Among 15 crystals that contain sulfur, the aim is to find one whose Young's modulus equals 52 GPa to within 3 GPa. Candidates are calculated one after another with optB88-vdW in SIESTA 5.4.2.

Earlier calculations provide the formation energy for all candidates. These values are collected below.

```
candidate          formation energy (eV/atom)
Zn6Te2Se3S (P3m1)                       −0.62
GaInS2 (P-6m2)                          −0.78
GaInS2 (R3m)                            −0.70
GeSeS (P2/m)                            −0.29
ScS (rock salt)                         −2.22
In2SeS (R3m)                            −0.63
HfSeS (P3m1)                            −1.66
Pb2SeSO6 (Pm)                           −1.21
PtSnS4 (C2/m)                           −0.56
YS (rock salt)                          −2.36
Mg3Se2S (I-4m2)                         −1.49
CdS (rock salt)                         −0.75
ZrSeS (P3m1)                            −1.68
ZrSnS4 (Imma)                           −1.16
ZnBeS2 (P3m1)                           −1.00
```

Among crystals that contain sulfur, a higher formation energy mostly goes with a smaller value of Young's modulus, according to earlier results. The search makes use of this.

Starting with ScS, the Young's modulus is found to be 146 GPa. The result lies above the target. The search therefore moves to GeSeS, whose formation energy is higher at −0.29 eV/atom, and obtains 51 GPa. At 51 GPa, the result for GeSeS satisfies the target, and the search ends here.